Search for the pressure at which H11C16N3 (P-1) reaches a set effective hole mass

I want to find the pressure at which H11C16N3 (P-1) has an effective hole mass of 1.62 mₑ, within 0.03 mₑ. For this, I run LDA calculations in VASP 6.6.1. The crystal structures were relaxed beforehand with HSE06+D3. My calculations are restricted to the settings 1, 2, 3 and 4 GPa, so I cannot evaluate any value in between.

My first calculation is at 4 GPa, with a result of 1.52 mₑ. 3 GPa is my second choice: the first run sat at one end of the available settings and returned a value that was too low, so the remaining options all lie on one side. The run with 3 GPa gives 1.63 mₑ. This is close enough to 1.62 mₑ, so no further run is needed.